Target mean nearest-neighbour distance search in crystals of space group P-6m2

Goal: among 11 crystals of space group P-6m2, find one with a mean nearest-neighbour distance of 2.69 Å within 0.02 Å. Each candidate is calculated in turn with PBE+D3(BJ) using the unnamed plane-wave code.

Each candidate's mean atomic mass is known in advance and listed below.

```
candidate   mean atomic mass (u)
GaAuS2                        83
VReMo2S8                      57
GaInTeSe                      98
TiReS4                        60
VGaSe2S2                      57
In2SeS                        85
InS                           73
AlBN2                         16
TaMoN2Cl2                     63
Nb2Se3S                       76
MoSnTe2Se2                   105
```

Earlier results for crystals of space group P-6m2 show that those with a higher mean atomic mass mostly have a larger mean nearest-neighbour distance. This guides the choice.

For MoSnTe2Se2, the first candidate, the mean nearest-neighbour distance is 2.90 Å.

Too high. Turning to a lower mean atomic mass, the next candidate is GaAuS2 (83 u), which gives 2.36 Å.

Linear estimate: a mean atomic mass near 96 u. The closest remaining candidate is GaInTeSe at 98 u, which yields 2.61 Å.

Between 98 u and 105 u is where the mean atomic mass of the wanted crystal should lie, judging by the results so far and the rule used for the search. No untried candidate lies in that range, so the search ends without a result. The closest value, 2.61 Å, belongs to GaInTeSe.